For CaO (rock salt), the share of Ca replaced by Zn is varied until the volume per atom comes within 0.2 Å³ of 13.6 Å³, with each setting calculated in SIESTA at the AM05 level. Runs are possible at the following settings only: 0, 25, 50, 75 and 100 %.

The search is started at 50 %, where 11.8 Å³ is found. With the value too low and the direction unknown, the next run is placed at 100 %, where 9.7 Å³ is found. The last two runs are joined by a straight line, which meets the target at roughly 7 %. A run at 0 %, the nearest available setting, yields 13.7 Å³. This result is accepted as within the tolerance, and the search is concluded.